## Finding the strain along [001] under uniaxial stress that gives SiGeO4 (I4_1md) a target minimum direct gap

A minimum direct gap of 3.254 eV, within 0.020 eV, is targeted for SiGeO4 (I4_1md) by varying the strain along [001] under uniaxial stress. All runs were made in the unnamed plane-wave code with PBEsol. Apart from -2, -1, 0, +1 and +2 %, no settings are accessible to the runs.

A first calculation was made at 0 %, giving 3.016 eV.
The value is below the target. Since a single run does not show which way to go, a second one was made at -2 %, giving 3.244 eV.
The result is close enough to the target of 3.254 eV, and two runs were needed in total.